**Screening crystals that contain nitrogen for a set band gap**

Which of 13 crystals that contain nitrogen has a band gap of 3.206 eV, within 0.100 eV? We calculate the band gap of one candidate at a time with WC in PySCF. The structures come from an earlier relaxation with PBEsol.

We already know the mean atomic mass for all candidates. Here are the values.

```json
[
  {"candidate": "LuYN2", "structure": "P4/mmm", "mean atomic mass (u)": 72.97},
  {"candidate": "ZrN", "structure": "rock salt", "mean atomic mass (u)": 52.62},
  {"candidate": "Sc3AlN4", "structure": "P-43m", "mean atomic mass (u)": 27.23},
  {"candidate": "InBN2", "structure": "P-4m2", "mean atomic mass (u)": 38.41},
  {"candidate": "ScAl3N4", "structure": "P-43m", "mean atomic mass (u)": 22.74},
  {"candidate": "AlGaIn2N4", "structure": "P-42m", "mean atomic mass (u)": 47.80},
  {"candidate": "ScGaN2", "structure": "P-4m2", "mean atomic mass (u)": 35.67},
  {"candidate": "HfTiCN", "structure": "P4/mmm", "mean atomic mass (u)": 63.09},
  {"candidate": "LaYN2", "structure": "P4/mmm", "mean atomic mass (u)": 63.96},
  {"candidate": "GaAlN2", "structure": "P3m1", "mean atomic mass (u)": 31.18},
  {"candidate": "YScN2", "structure": "P4/mmm", "mean atomic mass (u)": 40.47},
  {"candidate": "Gd3InN", "structure": "Pm-3m", "mean atomic mass (u)": 120.12},
  {"candidate": "YAl2GaN4", "structure": "P-42m", "mean atomic mass (u)": 33.58}
]
```

In earlier results for crystals that contain nitrogen, candidates whose mean atomic mass is higher mostly have a band gap that is smaller. This guides which one the search tries. First up is YAl2GaN4, yielding 1.818 eV. Since the value lies below the target, we choose Sc3AlN4 for its lower mean atomic mass, 27.23 u. Its result is 2.447 eV. To raise the value, we try ScAl3N4, with a mean atomic mass of 22.74 u, which is lower. It returns 3.171 eV. That matches the target of 3.206 eV, and the search ends after three runs.